# Finding the biaxial strain in the (001) plane that gives SnO2 (rutile) its target minimum direct gap

The question for SnO2 (rutile) is at which biaxial strain in the (001) plane its minimum direct gap reaches 1.6 eV, within 0.1 eV. We answer it with LDA calculations in CP2K. For this study, runs are limited to -4.5, -3, -1.5 and 0 %, with nothing in between.

Starting point: 0 %, which gives 1.1 eV. Run one was already at the end of the range, and the value was too low. That leaves one direction to go, so the next run used -3 %. Result: 1.4 eV. A straight line through the last two runs reaches the target at about -5.0 %. The nearest available setting is -4.5 %, which gives 1.6 eV. Close enough to the target of 1.6 eV, so we are done after three runs.